### Finding a wanted band gap among crystals that contain hafnium

Calculations with PBEsol in Quantum ESPRESSO are run on 13 crystals that contain hafnium, one after the other, until one has a band gap of 2.525 eV within 0.200 eV.

For each candidate, the mean nearest-neighbour distance from earlier calculations is shown in the table.

| candidate | structure | mean nearest-neighbour distance (Å) |
|---|---|---|
| HfVGe2 | P4/mmm | 2.5904 |
| CsHfTlF6 | P3m1 | 2.2002 |
| SrHfCu10 | P6/mmm | 2.5137 |
| ZrHfO4 | P2/c | 2.0574 |
| Ca2HfO4 | I4/mmm | 2.0730 |
| Zr2HfTiO8 | C2/m | 2.0121 |
| HfTaC | R3m | 2.1919 |
| Zr2HfTi2N5 | R-3m | 2.1875 |
| HfPbO3 | I4/m | 2.0144 |
| HfGeO4 | I-4m2 | 1.9296 |
| Zr3Hf3N4 | Cm | 2.2557 |
| Zr2Hf4P5C | Cm | 2.4725 |
| CsHfCu3Se4 | P-43m | 2.5765 |

For crystals that contain hafnium, a larger mean nearest-neighbour distance mostly goes with a smaller band gap. The choice of candidate follows this. First candidate: HfVGe2. Result: 0.000 eV. To bring the value up, a crystal with a smaller mean nearest-neighbour distance is chosen. This is Zr3Hf3N4 (2.2557 Å), which gives 0.000 eV. The result falls short of the target. We move to HfGeO4, with a smaller mean nearest-neighbour distance of 1.9296 Å, and get 2.932 eV. From a straight line through the last two points, the target lies near a mean nearest-neighbour distance of 1.9749 Å. We take Zr2HfTiO8, at 2.0121 Å, and get 2.513 eV. This crystal matches the target. No further candidates are needed.